To find the strain along [001] under uniaxial stress that gives Al3InP4 (P-43m) a transverse strain of 0.369 % within 0.040 %, I ran PET-OMAD-S calculations in UPET. The available settings for runs are -1, -0.5, +0.5 and +1 %, and no others.

Starting at +0.5 % gives −0.175 %. The value so far is too low. Since a crystal that is stretched in one direction usually shrinks across it, the next run was −1 %, which gave 0.364 %. That is close enough to 0.369 %, so no further runs are needed.